Using VASP 6.6.1 with PBE, the volume per atom was computed candidate by candidate to find which of 13 crystals of space group P4/mbm comes to 9.4 Å³ within 0.6 Å³.

Already available for all candidates is the mean atomic mass, as listed here.

\begin{tabular}{lr}
\hline
candidate & mean atomic mass (u) \\
\hline
Be3H2 & 5.8 \\
Zn2Br3 & 74.1 \\
HfBr2F2 & 75.3 \\
As & 74.9 \\
Ge & 72.6 \\
AlH3 & 7.5 \\
Ta2H3 & 73.0 \\
Al2B2As & 30.1 \\
Sn2As3 & 92.4 \\
P & 31.0 \\
NaTaO3 & 50.4 \\
Ge2Sb2Te & 103.3 \\
CaLiF3 & 20.8 \\
\hline
\end{tabular}

For crystals of space group P4/mbm, earlier results indicate that the volume per atom is mostly larger where the mean atomic mass is higher. This relation was used to choose candidates.

1. For Sn2As3, the first candidate, the result is 23.4 Å³.
2. As the value is above the target, Al2B2As is chosen next for its lower mean atomic mass of 30.1 u, and it gives 15.0 Å³.
3. The value lies above the target. The search therefore moves to Be3H2, whose mean atomic mass of 5.8 u is lower, and obtains 6.4 Å³.
4. A straight line through the last two results puts the target at a mean atomic mass of about 14.3 u. Of the remaining candidates, CaLiF3 comes nearest (20.8 u) and gives 11.0 Å³.
5. The linear estimate based on the last two results is a mean atomic mass of about 15.6 u. Of the candidates not yet calculated, AlH3 (7.5 u) lies nearest and yields 9.5 Å³.

Because this result lies within the tolerance, this crystal is the one sought, identified after five runs.